I searched 13 crystals that contain yttrium for a volume per atom of 18.9 Å³, with a tolerance of 0.7 Å³, calculating one candidate at a time with PBEsol in VASP 6.6.1. The table below gives the known mean atomic mass of each candidate.

| candidate | structure | mean atomic mass (u) |
|---|---|---|
| YInMoSiS8 | I-4m2 | 48.7 |
| La3YSc4O12 | Pm | 43.9 |
| YScIn2N4 | C2/m | 52.4 |
| Y2Sc3In3N8 | Pm | 48.1 |
| LaYAl2O6 | Pmma | 37.8 |
| Y2PBr2Cl | P4/mmm | 67.3 |
| YInB2N4 | R3m | 35.2 |
| La3YAs4 | Pm-3m | 100.7 |
| YZrHf2 | P-6m2 | 134.3 |
| YH3 | ReO3 type | 23.0 |
| TbYGa4 | P6/mmm | 87.8 |
| Y2AgAuO4 | P-6m2 | 68.3 |
| Y2AlInN4 | P3m1 | 47.0 |

Among crystals that contain yttrium, a higher mean atomic mass has mostly gone with a larger volume per atom in earlier results. I relied on that when picking candidates.

The first candidate is YInMoSiS8, and its volume per atom comes out as 23.6 Å³. This is too high, so a crystal with a lower mean atomic mass is next: YH3, with 23.0 u. It gives 18.7 Å³. That matches 18.9 Å³, so this is the crystal I was after, found in two runs.